We're looking through 10 crystals of four elements for an elastic constant C11 of 95 GPa, with a tolerance of 7 GPa. The elastic constant C11 of each candidate is calculated with PBE in the unnamed plane-wave code as we go.

Here is the formation energy for every candidate, taken from earlier calculations:

```
candidate    structure  formation energy (eV/atom)
Mg4Si3SnN8        P3m1                     −0.6529
BaSnSeO2        P4/mmm                     −1.4400
Li2TaNbO6         P4/m                     −2.5422
Cd3Hg2Se2S3        R3m                     −0.4526
AlGaIn2As4        P3m1                     −0.2934
Al4SbAsP2          R3m                     −0.4261
BaNb2PbO6       P4/mmm                     −2.4081
Zn2Cd4TeS5        P3m1                     −0.6343
Y2Si3N4O3      P-42_1m                     −2.0639
ScAl3In2N6        P3m1                     −0.8096
```

Going by earlier results for crystals of four elements, those whose formation energy is higher mostly have an elastic constant C11 that is lower. That steers the next pick.

The first candidate is ScAl3In2N6, and it gives 252 GPa.

That is too high, so a crystal with a higher formation energy comes next: AlGaIn2As4, with a formation energy of −0.2934 eV/atom. It gives 96 GPa.

Here we have it: this crystal is the one we wanted.